# A crystal with a chosen formation energy from among crystals that contain gallium

This search covers 10 crystals that contain gallium and targets a formation energy of -0.35 eV/atom within 0.03 eV/atom. The formation energy is calculated for each candidate in turn, with RPA@r2SCAN in VASP. The geometries used here come from earlier relaxations with r2SCAN. For all candidates, the mean atomic mass is known in advance:

| candidate | mean atomic mass (u) |
|---|---|
| Mg2Al3GaO8 (R-3m) | 23 |
| GaAlN2 (P-4m2) | 31 |
| GaInAs2 (P3m1) | 84 |
| GaAs (wurtzite) | 72 |
| ScGa2N3 (Immm) | 38 |
| GaAgSe2 (P3m1) | 84 |
| GaB3N4 (P-43m) | 20 |
| GaP (wurtzite) | 50 |
| VGaSe2 (R-3m) | 70 |
| GaB2P3 (P3m1) | 31 |

For crystals that contain gallium, earlier results suggest that the formation energy is mostly higher where the mean atomic mass is higher, and the search follows this trend.

The first result, for ScGa2N3, is -0.78 eV/atom. The result is below the target. Next is GaP, with a higher mean atomic mass of 50 u, giving -0.52 eV/atom. Since the value falls short, we try GaAs, whose mean atomic mass is higher at 72 u. It gives -0.43 eV/atom. The value is too low, and GaInAs2, having a higher mean atomic mass of 84 u, is therefore examined. It gives -0.33 eV/atom. This is the crystal we were after, which completes the search.